This search looks for the thickness of a film with (010) faces that brings the density of states near the Fermi level of VNi2 (Immm) to 1.234 states/eV per atom, within 0.004 states/eV per atom, using r2SCAN in VASP 6.6.1. Geometries come from an earlier relaxation with PBE. Possible settings: 3.6, 5.3, 7.1 and 8.9 Å only.

A first calculation at 5.3 Å yields 1.063 states/eV per atom. This falls short, and the right direction is not yet known. A second run at 3.6 Å gives 1.044 states/eV per atom. That step went the wrong way. The next run, at 7.1 Å on the other side, gives 1.232 states/eV per atom. This is within the tolerance, so the search ends.

The runs, in the sequence they were carried out:

```
thickness (Å)  DOS within 0.2 eV of the Fermi level (states/eV per atom)
5.3                                                                1.063
3.6                                                                1.044
7.1                                                                1.232
```